Picking one of the crystals that contain beryllium by its effective hole mass

Question: which of these 9 crystals that contain beryllium reaches an effective hole mass of 0.71 mₑ, within 0.02 mₑ? We answer it with PBEsol in VASP 6.6.1, one candidate per run. We already know the band gap of every candidate from earlier calculations:

| candidate | structure | band gap (eV) |
|---|---|---|
| Y2BeAs2Te | P-6m2 | 0.68 |
| Be8S7O | Imm2 | 2.58 |
| ZnBeTe2 | Pmc2_1 | 1.57 |
| Be2GeSnAs4 | I-4 | 0.55 |
| BeCdSeS | R3m | 1.86 |
| Na2BeSnS4 | I-4 | 2.31 |
| BePb4SeS4 | Cm | 0.67 |
| BeCd4Te5 | R3m | 0.88 |
| ZnBe3Se2S2 | R3m | 1.60 |

We use a trend from earlier results. In crystals that contain beryllium, a larger band gap usually comes with a larger effective hole mass. First we calculate Y2BeAs2Te. Its effective hole mass is 0.28 mₑ. Too low. We move to a larger band gap and choose Na2BeSnS4, whose band gap is 2.31 eV. The result is 0.63 mₑ. This falls short. We try Be8S7O, with a larger band gap of 2.58 eV. It gives 0.72 mₑ. This is the crystal we were looking for.